### Control of lattice parameter a in SnSe (rock salt) by share of Sn replaced by Ca

Calculations with HSE06 in VASP are used to find the share of Sn replaced by Ca that brings the lattice parameter a of SnSe (rock salt) to 5.997 Å within 0.003 Å. Calculations are available only at the following settings: 0, 25, 50, 75 and 100 %.

The starting point is 50 %. The result there is 5.985 Å.

With the value too low and only one run available, the correct direction is unknown. A run at 25 % gives 5.998 Å. This meets the tolerance, and the search is complete after two runs.